Calculations with LCBOP, performed in LAMMPS 22 Jul 2025, were used to establish at which biaxial strain in the (001) plane the volume per atom of C (diamond) came to 5.798 Å³ within a tolerance of 0.020 Å³. No settings other than 0, +1.2, +2.4 and +3.6 % could be used for the runs.

The first run, at +3.6 %, gave 6.024 Å³. The current value was too high, and because stretching a crystal usually gives it more volume, the search turned to the side this implied. At +1.2 % the result was 5.785 Å³. The value was within the tolerance, so the search concluded after two runs.